# Search among crystals of space group Cm that contain nitrogen for a target shear modulus

Which of 12 crystals of space group Cm that contain nitrogen has a shear modulus of 98.47 GPa, within 3.00 GPa? The shear modulus is calculated for one candidate at a time, with SevenNet-0 in SevenNet.

Earlier calculations provide the volume per atom of every candidate. The values are shown below.

```
candidate      volume per atom (Å³)
Al2Ga9InN12                  11.839
AlGa9In2N12                  12.291
Al2Ga3InAs2N4                15.332
Hf2Ti3NbN6                   10.622
Y2Sc3InN6                    12.876
Sc3Al2InN6                   10.766
ZnIn4SnN6                    15.387
Al3Ga3In2N8                  12.327
AlGaIn6N8                    14.769
ZrSiN2O                      14.595
Ti4SN4O                      17.211
YSc4AlInN7                   11.753
```

In the earlier results for crystals of space group Cm that contain nitrogen, the shear modulus was mostly lower for crystals whose volume per atom is larger. This trend guided the order in which candidates were examined.

The calculation for the first candidate, Al2Ga3InAs2N4, yields 28.83 GPa. A crystal with a smaller volume per atom is required, as the last value is too low. Hf2Ti3NbN6, whose volume per atom is 10.622 Å³, yields 101.60 GPa. A straight line through the last two results puts the target at a volume per atom of about 10.825 Å³. Of the remaining candidates, Sc3Al2InN6 comes closest (10.766 Å³), and it gives 110.51 GPa. For Sc3Al2InN6, the value moves away from the target, which shows that the volume per atom is not the only factor. The search is continued nonetheless. Since the value is too high, a candidate with a larger volume per atom is chosen. Al2Ga9InN12 (11.839 Å³) gives 88.22 GPa. A straight line through the last two results puts the target at a volume per atom of about 11.346 Å³. Of the remaining candidates, YSc4AlInN7 comes closest with 11.753 Å³, and it gives 100.00 GPa. The target 98.47 GPa is thereby met, so this crystal was taken as the one looked for.